I search for the biaxial strain in the (001) plane that gives ZrCo2Si2 (I4/mmm) a mean nearest-neighbour distance of 2.363 Å, within 0.002 Å. The runs use PBE in VASP 6.6.1. Keep in mind that the setup allows -2, -1, 0, +1 and +2 % and nothing else.

Starting at +1 %, I get a value of 2.384 Å.

The value so far is too high. Since stretching a crystal usually moves its atoms apart, I move to -1 %, which gives 2.364 Å. This lies within the tolerance, so I stop the search.